Question: at which shear strain between [110] and [001] does the mean nearest-neighbour distance of NiRuGe2 (P4/mmm) reach 2.5010 Å, within 0.0040 Å? Calculations with PBEsol in GPAW answer it. We can run at 0, +1.8, +3.6 and +5.4 % only.

The first run, at 0 %, gives 2.5512 Å.

Because the first run already sits at the end of the available range and its result is too high, the search continues on the one remaining side with +1.8 %, which yields 2.5255 Å.

From the last two runs, a straight line points to about +3.5 %. Running at the nearest setting, +3.6 %, gives 2.5003 Å.

That is close enough to the target of 2.5010 Å, and the search stops after three runs.